### Matching a prescribed band gap within a set of crystals with the cubic perovskite structure that contain fluorine

Using GPAW with PBE, band gap is calculated candidate by candidate to find which of 11 crystals with the cubic perovskite structure that contain fluorine reaches 1.50 eV within 0.30 eV. Geometry relaxation had been carried out with PBEsol before these calculations. Each candidate's mean atomic mass, available beforehand, is tabulated below.

| candidate | mean atomic mass (u) |
|---|---|
| CsPbF3 | 79.42 |
| CsSnF3 | 61.72 |
| CsMgF3 | 42.84 |
| CsCdF3 | 60.46 |
| TlSnF3 | 76.02 |
| NaMgF3 | 20.86 |
| CsSrF3 | 55.50 |
| CsCaF3 | 46.00 |
| CsMoF3 | 57.17 |
| CsHfF3 | 73.68 |
| CsMnF3 | 48.97 |

Within crystals with the cubic perovskite structure that contain fluorine, previous results link a higher mean atomic mass mostly to a smaller band gap. The next candidate is chosen with this in mind.

The first candidate, CsHfF3, gives a band gap of 0.00 eV. Next is CsSnF3, whose mean atomic mass of 61.72 u is lower. Its result is 1.43 eV. The result matches the target of 1.50 eV, so this crystal is the one sought.